The task here is to find the share of Pd replaced by In that brings the distance to the site's neighbours of SrPd2As2 (P4/mmm) to 2.7643 Å, with a tolerance of 0.0050 Å. The answer comes from calculations with PBE using the unnamed code. Calculations are available only at the following settings: 0, 8.33, 12.5 and 25 %.

The first run, at 12.5 %, gives 2.7739 Å. This is too high, and a single run does not show which way to go. So a second run is made at 25 %. It gives 2.7776 Å. The last step went the wrong way, so the next run is at 0 %, on the other side. It gives 2.5840 Å. The target lies between the results at 0 % and 12.5 %, so the next run is at 8.33 %, between the two. It gives 2.7615 Å. This lies close enough to the target, and we stop here. For exactly 2.7643 Å, interpolation between the runs gives about 9.27 %.